The task is to determine the pressure that brings the density of NbC (rock salt) to 8.11 g/cm³ within 0.01 g/cm³. All runs use PET-OMAD-S in UPET 0.3.1. Runs are available only at the following settings: 0, 2.5, 5 and 7.5 GPa.

Starting at 0 GPa, the calculation gives 7.90 g/cm³. Status: too low. Because pressure raises the density, the search moves to 2.5 GPa, which yields 7.97 g/cm³. From a straight line through the two latest results, the target falls at roughly 7.5 GPa. The closest available setting is 7.5 GPa. It yields 8.11 g/cm³. The result meets the target of 8.11 g/cm³ within tolerance. The search ends after three runs.